At which biaxial strain in the (0001) plane does the volume per atom of WMo2N3 (P6_3/mmc) come to 9.53 Å³? The tolerance is 0.02 Å³. To answer this, I ran PBEsol calculations in VASP. Runs are possible only at the following settings: -2.4, -1.6, -0.8 and 0 %.

A first run is made at 0 %. It gives 9.86 Å³.

So far the result is too high. Since stretching a crystal usually gives it more volume, the next setting should be -1.6 %. The run with -1.6 % gives 9.64 Å³.

A straight line through the last two runs reaches the target at about -2.40 %. The nearest available setting is -2.4 %. It gives 9.53 Å³.

This result is within the tolerance of the target. The search ends here.